Using PBEsol in GPAW, we search for the strain along [110] under uniaxial stress that gives V5SiB2 (I4/mcm) a volume per atom of 11.12 Å³, within 0.01 Å³. Calculations were possible only at 0, +1, +2 and +3 %.

Our first run is at 0 %, and it comes out at 10.99 Å³. The value so far is too low. Since stretching a crystal usually gives it more volume, the next setting should lie on the side that corrects this, so we try +1 %, which gives 11.06 Å³. A linear estimate from the last two runs puts the target near +1.9 %, so we run at +2 %, the closest setting available, and get 11.12 Å³. That is close enough to the target of 11.12 Å³, and the search stops after three runs.